The task is to find the share of Ge replaced by C at which Si7Ge3 (Imm2) has a lattice parameter c of 5.566 Å, within 0.030 Å. Calculations with PBE, run in the unnamed plane-wave code, provide the answer. The available runs cover 0, 33.3, 66.7 and 100 % and nothing in between.

Starting from 100 %, the calculation gives 4.903 Å. The search began at one boundary of the settings, where the value proved too low. Moving to the only side left, it tries 33.3 % and finds 5.281 Å. Since the last step helped but fell short, the next run is at 0 %, further in the same direction. It returns 5.546 Å. The value meets the target of 5.566 Å within the tolerance. The search is complete after three runs.